## Picking out one of the films with (100) faces by its ionisation energy

Here 12 films with (100) faces are screened for an ionisation energy of 5.2 eV, with a tolerance of 0.1 eV, by calculating one candidate after the other with PBEsol in Quantum ESPRESSO. From earlier calculations, the band gap of each candidate is already known:

| candidate | crystal structure | film | band gap (eV) |
|---|---|---|---|
| HfTiO4(100) | C2 | 9.7 Å | 3.1 |
| HfO2(100) | P4_2/nmc | 3.6 Å | 3.9 |
| AlNO4(100) | P2_1 | 3.9 Å | 5.1 |
| Al2InSbAs2(100) | Imm2 | 4.2 Å | 1.4 |
| NaLaCd4P4(100) | P2/m | 14.0 Å | 0.9 |
| Ga3AsN2(100) | Imm2 | 5.1 Å | 1.0 |
| MgSiN2(100) | Pna2_1 | 13.2 Å | 2.3 |
| GaCu2BS4(100) | I-4 | 5.1 Å | 0.9 |
| LiZnPS4(100) | I-4 | 11.4 Å | 2.6 |
| Li2GeO3(100) | Cmc2_1 | 4.8 Å | 3.7 |
| Cd2HgF6(100) | Immm | 5.8 Å | 2.0 |
| Ga3SbAs2(100) | C2 | 18.5 Å | 0.6 |

Since earlier results for films with (100) faces show that a larger band gap mostly comes with a higher ionisation energy, that relation is used to decide which candidate to try. First up is Ga3SbAs2(100), with a result of 4.7 eV. The result is too low, so a crystal whose band gap is larger comes next. That is Ga3AsN2(100) (1.0 eV), which gives 5.2 eV. This is the one we were after, which ends the search after two runs.